Which of the crystals of space group P3m1 that contain tin has the wanted maximum zone-centre phonon frequency without LO shift

The task is to pick from 10 crystals of space group P3m1 that contain tin the one whose maximum zone-centre phonon frequency without LO shift is 177.3 cm⁻¹, to within 30.0 cm⁻¹. Each candidate in turn is calculated with SevenNet-0, using SevenNet 0.13.0.

The candidates and their known mean atomic mass are as follows.

```
candidate,mean atomic mass (u)
ZrHfSnSe6,96
MgZn2Sn3O6,51
Li6In5Sn,61
Si4GeSnC4,35
ZrHfSnS6,65
SrLiLaSn3O9,49
In2Au3SnBi3,174
Co3NiSiSn,64
ZrHfSnO6,54
Ni4Cu5Sn3,76
```

In crystals of space group P3m1 that contain tin, a higher mean atomic mass tends to come with a lower maximum zone-centre phonon frequency without LO shift. Earlier results show this, and it steers the next pick.

In2Au3SnBi3 is tried first. Its maximum zone-centre phonon frequency without LO shift is 105.5 cm⁻¹.

The value is too low. Next comes ZrHfSnSe6, whose mean atomic mass is lower, at 96 u. It gives 164.9 cm⁻¹.

This is the crystal we looked for.